Which of 11 crystals of three elements has an effective electron mass of 0.34 mₑ, within 0.01 mₑ? We calculated the effective electron mass for one candidate at a time with PBEsol in the unnamed plane-wave code. From earlier calculations, the candidates have the following minimum direct gaps:

```
candidate  structure  minimum direct gap (eV)
SrLiP          P-62m                     1.21
Mg2GeO4        P-3m1                     3.44
BiBrO           Pnma                     2.85
Cd3Br4F2      I4/mmm                     1.74
BeSiN2        Pna2_1                     5.12
LaScO3         P-6m2                     1.93
HfGeO4          Cmmm                     1.57
BeAgN         P2_1/c                     1.30
MgZnSe2         R-3m                     0.63
SiSnC2          P3m1                     2.30
LiBiO2          R-3m                     1.38
```

For crystals of three elements, earlier results show that a larger minimum direct gap mostly goes with a larger effective electron mass. The choice of candidate follows this.

Starting with BeSiN2, we obtain 0.47 mₑ. Above the target, hence a smaller minimum direct gap: BiBrO, with 2.85 eV, gives 0.58 mₑ. The rule of thumb fails for BiBrO, whose result moved away from the target. Clearly the minimum direct gap is not the whole story, and the search continues. To lower the result, we selected a crystal with a smaller minimum direct gap: MgZnSe2, at 0.63 eV. Its calculation yields 0.22 mₑ. Linearly, the target should lie at a minimum direct gap of about 1.37 eV. The nearest remaining crystal is LiBiO2 (1.38 eV), which gives 0.37 mₑ. A straight line through the last two results puts the target at a minimum direct gap of about 1.23 eV. Of those left, SrLiP comes nearest (1.21 eV), and it gives 0.34 mₑ. This is the crystal sought, so the search ends here.